Identifying a crystal with the target volume per atom among crystals that contain iron

To find a volume per atom of 8.8 Å³ within 0.5 Å³ among 15 crystals that contain iron, candidates are calculated one at a time with PBE in GPAW.

Each candidate's mean atomic mass, already known, is listed in the table.

| candidate | structure | mean atomic mass (u) |
|---|---|---|
| FeCo2Si | Heusler | 50.45 |
| FeCoB | Ima2 | 41.86 |
| CdFeCo2 | Heusler | 71.53 |
| FeBiTe3 | cubic perovskite | 129.53 |
| Fe3SnC | Pm-3m | 59.65 |
| ZnCrAlFe | P4mm | 50.05 |
| La2Al3Fe | R-3m | 69.10 |
| CrGa2Fe | P4/mmm | 61.82 |
| Fe2PdPt | P4/mmm | 103.30 |
| MnFe2Ni8Pt | P4mm | 69.27 |
| Mn3Fe5Pt2 | R-3m | 83.42 |
| FeHSe2 | Pnnm | 53.70 |
| AlFe2Mo | Heusler | 58.66 |
| GaFe2B2 | Cmmm | 40.61 |
| FePt5 | P-3m1 | 171.87 |

Earlier results for crystals that contain iron show that those with a higher mean atomic mass mostly have a larger volume per atom, which guides the choice.

The first candidate, Mn3Fe5Pt2, gives 12.6 Å³.

Being too high, the result calls for a lower mean atomic mass. FeHSe2, with 53.70 u, gives 14.4 Å³.

Contrary to the rule of thumb, the result moved away from the target with FeHSe2. Factors other than the mean atomic mass play a role, and we go on. A lower mean atomic mass should lower the result, so FeCoB (41.86 u) is calculated next, giving 8.9 Å³.

This result is within tolerance of the target, so this is the crystal sought.